Calculations with PBEsol in VASP are used to determine the strain along [0001] under uniaxial stress at which the minimum direct gap of Si9Ge (R3m) equals 1.43 eV, within a tolerance of 0.02 eV. Runs are available at -1.6, -0.8, 0, +0.8 and +1.6 % and at no other settings.

A first calculation is made at 0 %. The result is 1.35 eV.

The value is below the target, and one run alone does not indicate the direction of change. A second run at +1.6 % gives 1.43 eV.

This agrees with the target of 1.43 eV within the tolerance, which concludes the search after two runs.